Among 15 crystals that contain lithium, I look for one whose maximum zone-centre phonon frequency without LO shift is 375.17 cm⁻¹ within 20.00 cm⁻¹. Each candidate gets its own PET-MAD-S 1.6 calculation in UPET 0.3.1.

The volume per atom of each candidate is known from earlier calculations and is listed below.

```
candidate             volume per atom (Å³)
Li4AuF5 (R-3m)                       9.274
Na3Li3Sb2 (P3m1)                    24.550
Li2Mg (cubic Laves)                 19.901
SrLi2Ta2Se7 (I4/mmm)                22.885
LiLaPbP2 (Pmmm)                     22.146
LiZnPTe4 (I-4)                      31.487
Li4CuF5 (R-3m)                       8.599
Li3Sb (P4/mmm)                      19.020
LiLa2MgAg4 (P4/mmm)                 23.487
CsLiCrO4 (F-43m)                    18.918
LiTl2Bi (Heusler)                   28.929
Li2CdGe (Heusler)                   16.312
LiAlS2 (P3m1)                       19.790
LiGaTe2 (I4/mcm)                    26.890
BaSrLi2Cl6 (P4/mmm)                 22.297
```

Earlier results for crystals that contain lithium show that those with a larger volume per atom mostly have a smaller value of maximum zone-centre phonon frequency without LO shift. I use this to choose the next candidate.

1. I start with LiZnPTe4, which gives 347.70 cm⁻¹.
2. The result is below the target. Next is LiGaTe2, with a smaller volume per atom of 26.890 Å³, which gives 234.91 cm⁻¹.
3. With LiGaTe2 the result went the wrong way, which shows that the volume per atom is not the only factor. I carry on. With the last result too low, BaSrLi2Cl6 is chosen next for its smaller volume per atom of 22.297 Å³. Its calculation gives 372.08 cm⁻¹.

This is the crystal I was looking for, so the search ends here.